Among 17 point defects in crystals that contain gallium, I look for one whose change in volume per atom is 1.65 % within 0.20 %. Each candidate gets its own PBE+D3(BJ) calculation in VASP. I list below the known distance to the site's neighbours of the candidates, as obtained in earlier calculations.

| candidate | crystal structure | defect | mean distance to neighbours (Å) |
|---|---|---|---|
| Ga3InTeSe3 | P3m1 | Sb-doped, cell of 32 atoms | 2.820 |
| GaBPN | P-6m2 | O-doped, cell of 36 atoms | 1.915 |
| GaIn3Te4 | P3m1 | 8.33% Cd | 2.804 |
| GaInS2 | P-6m2 | 6.25% Br | 2.855 |
| GaIn3S4 | P3m1 | 6.25% Cl | 2.718 |
| Ga2In2Se3S | P3m1 | 12.5% Pb | 2.828 |
| GaTlSeS | P3m1 | Sb-doped, cell of 32 atoms | 2.614 |
| Ga4Se3S | P3m1 | I-doped, cell of 32 atoms | 2.777 |
| Ga2TeSe | R3m | Cl-doped, −0.5% biaxial strain in the (0001) plane, cell of 28 atoms | 2.616 |
| Ga8Se5S3 | P3m1 | 4.17% Si | 2.378 |
| GaInSeS | P3m1 | 25% Sb | 2.764 |
| Ga2Tl2TeSe3 | P3m1 | 25% Mg | 2.765 |
| GaGeTe | R-3m | 25% As | 2.465 |
| Ga2SeS | P6_3mc | P-doped, −1.5% biaxial strain in the (0001) plane, cell of 32 atoms | 2.307 |
| GaInSe2 | R3m | 7.14% Sb | 2.765 |
| Ga4In4Se7S | P3m1 | 8.33% Zn | 2.450 |
| Ga2In2SeS3 | P3m1 | Zn-doped, +1.5% biaxial strain in the (0001) plane, cell of 32 atoms | 2.487 |

The choice follows what earlier results show for point defects in crystals that contain gallium, namely that the change in volume per atom tends to rise with the distance to the site's neighbours. I start with O-doped GaBPN, which gives -3.55 %. Below the target. A crystal with a larger distance to the site's neighbours comes next, Zn-doped Ga2In2SeS3 with 2.487 Å, giving -2.40 %. That is too low, so I take a crystal with a larger distance to the site's neighbours next: Ga2In2Se3S with 12.5% Pb, whose distance to the site's neighbours is 2.828 Å. It gives 1.71 %. That matches the target of 1.65 % within the tolerance, and I stop after three runs.